We look for a crystal with a band gap of 5.53 eV, within 0.20 eV, among 13 crystals that contain silicon. Each candidate is calculated separately with LDA, using SIESTA. Structural relaxation was carried out in advance with PBE, and the values were calculated for those structures.

For all candidates, the mean atomic mass is known in advance, as shown below.

| candidate | structure | mean atomic mass (u) |
|---|---|---|
| SiGe3 | R-3m | 61 |
| Nb3VSiC3 | P3m1 | 49 |
| Si5GeSnC5 | P3 | 33 |
| SiGe8C | Imm2 | 62 |
| SiO2 | P4_12_12 | 20 |
| Ta2Si | I4/mcm | 130 |
| ScTaSi2O8 | I-4 | 34 |
| HfSi2SnO8 | I-4m2 | 40 |
| FePdSi2 | P2_1 | 55 |
| AlTlSiO4 | P6_3 | 46 |
| TaNbVSi6 | P2 | 55 |
| NiAu2PtSi4 | Pm | 95 |
| Si3Ge | P3 | 39 |

Previous work on crystals that contain silicon indicates that a higher mean atomic mass usually accompanies a smaller band gap. This relation helps decide which candidate to try next. The first candidate is Ta2Si, and its band gap comes out as 0.00 eV. As the result falls short of the target, we turn to a crystal with a lower mean atomic mass, namely AlTlSiO4 (46 u), which yields 4.09 eV. The result lies below the target, so the next choice is SiO2, with a lower mean atomic mass of 20 u. This gives 5.41 eV. This crystal is therefore the one that was looked for, and the search ends here.